**Films that contain magnesium with a chosen surface energy**

The aim is to find, among 11 films that contain magnesium, a crystal whose surface energy is 1.89 J/m², to within 0.04 J/m². Candidates are calculated one after the other using rigid-ion Morse in LAMMPS.

Here are the candidates together with their mean nearest-neighbour distance, as found in earlier calculations.

| candidate | crystal structure | film | mean nearest-neighbour distance (Å) |
|---|---|---|---|
| MgSiO3(11-20) | R3c | 4.9 Å | 1.7552 |
| MgO(0001) | P6_3/mmc | 6.3 Å | 2.0247 |
| MgZn2O3(010) | Imm2 | 14.5 Å | 1.9443 |
| Mg2ZnO3(100) | C2/m | 19.2 Å | 2.0976 |
| MgZn5O6(10-10) | P31m | 4.9 Å | 1.9258 |
| MgGeO3(11-20) | R-3 | 9.9 Å | 1.8430 |
| MgSnO3(0001) | R-3 | 4.8 Å | 1.9732 |
| MgTi2O5(001) | Cmcm | 15.2 Å | 1.8561 |
| Mg4NiO5(100) | C2/m | 8.6 Å | 1.9893 |
| MgZnO2(11-20) | R3m | 9.7 Å | 1.9361 |
| Mg2SnO4(010) | Pbam | 4.9 Å | 1.9206 |

The choice here is guided by earlier results for films that contain magnesium, where a larger mean nearest-neighbour distance has mostly come with a lower surface energy.

The first candidate is MgZnO2(11-20), and its surface energy comes out as 1.28 J/m². Since the result is below the target, a crystal with a smaller mean nearest-neighbour distance comes next. MgGeO3(11-20), at 1.8430 Å, gives 1.92 J/m². That matches 1.89 J/m² within the tolerance, so this crystal is the one sought, found after two runs.